Among 14 films with (11-20) faces, one with an electron affinity of 2.072 eV, within 0.100 eV, is sought. Candidates are calculated one at a time with SCAN in VASP 6.6.1. The structures were relaxed beforehand with PBE. The table lists the band gap of each candidate from earlier calculations.

```
candidate          crystal structure    film  band gap (eV)
AlInAs2(11-20)                   R3m   8.4 Å           1.48
SiC(11-20)                     P-6m2  10.8 Å           0.81
PbSnS2(11-20)                   R-3m   8.4 Å           1.31
AlInBiSb(11-20)                  R3m   9.2 Å           0.73
ScGaN2(11-20)                   P3m1   5.1 Å           1.76
KBiO3(11-20)                    R-3c   6.0 Å           0.38
In2PN(11-20)                    P3m1   9.7 Å           0.44
CsNaCl2(11-20)                  R-3m  11.1 Å           4.86
Mg2SeS(11-20)                   P3m1  10.3 Å           3.51
GeSn2Te2Se(11-20)               P3m1   8.7 Å           0.80
GaInSbAs(11-20)                 P3m1   8.7 Å           1.10
Al2AsP(11-20)                    R3m   4.0 Å           2.40
SiC2(11-20)                     P3m1   8.8 Å           0.16
AlN(11-20)                  wurtzite   4.7 Å           2.44
```

The choice is guided by earlier results for films with (11-20) faces: where the band gap is larger, values of electron affinity are mostly lower.

1. For KBiO3(11-20), the first candidate, the electron affinity is 5.629 eV.
2. The value is too high, so CsNaCl2(11-20) is tried next for its larger band gap of 4.86 eV. It gives 1.051 eV.
3. A linear estimate from the last two results points to a band gap of about 3.86 eV. The nearest remaining candidate is Mg2SeS(11-20), at 3.51 eV, which gives 3.028 eV.

For a target of 2.072 eV, the search rule and the results so far narrow the band gap to between 3.51 eV and 4.86 eV. No untried candidate lies in this interval, so the search stops here. The closest result remains 3.028 eV, for Mg2SeS(11-20).